Calculations with r2SCAN in the unnamed code, made one candidate at a time, are used to find which of 8 crystals that contain iodine reaches a band gap of 1.6 eV, within 0.1 eV. Here are the candidates alongside their shortest interatomic distance, as found in earlier calculations.

| candidate | structure | shortest distance (Å) |
|---|---|---|
| AgI | wurtzite | 2.848 |
| NaI | rock salt | 3.230 |
| CuI | zinc blende | 2.608 |
| KI | rock salt | 3.546 |
| NaI | CsCl type | 3.499 |
| NaI | zinc blende | 3.069 |
| CsGeI3 | R3m | 2.750 |
| KI | CsCl type | 3.717 |

Among crystals that contain iodine, a larger shortest interatomic distance has usually gone hand in hand with a larger band gap. That pattern steers the search.

The first candidate is KI (CsCl type), with a band gap of 4.0 eV. Since the value is above the target, a crystal with a smaller shortest interatomic distance comes next. NaI (zinc blende), whose shortest interatomic distance is 3.069 Å, yields 4.4 eV. The result for NaI (zinc blende) is further from the target than before, against the rule of thumb, which means the shortest interatomic distance does not tell the whole story. The search goes on regardless. To bring the value down, the next choice has a smaller shortest interatomic distance: CuI, at 2.608 Å, giving 1.7 eV. This crystal is the one the search set out to find.